Target: a shortest interatomic distance of 2.756 Å for Pt (fcc), within 0.001 Å. The pressure is varied. Runs use LDA in the unnamed plane-wave code. Runs are available only at -2, -1, 0, 0.9, 2.1, 4.5, 15 and 30 GPa.

First run: -2 GPa, giving 2.760 Å. The value is too high, and pressure usually brings the atoms closer together. So 0 GPa comes next. It gives 2.753 Å. A straight line through the last two runs reaches the target at about -0.86 GPa. The nearest setting available is -1 GPa. It gives 2.756 Å. This is within the tolerance. The search ends.